Aim of this series: the pressure giving InP (wurtzite) a density of 4.62 g/cm³ within 0.01 g/cm³, found from runs with GFN1-xTB in tblite 0.8.0. Runs were possible only at 0, 0.5, 1 and 1.5 GPa.

First run at 0.5 GPa: 4.57 g/cm³. Since the value was too low and pressure raises the density, the setting was moved to 1.5 GPa. That run gave 4.63 g/cm³. That met the target within the tolerance. The search was closed after two runs.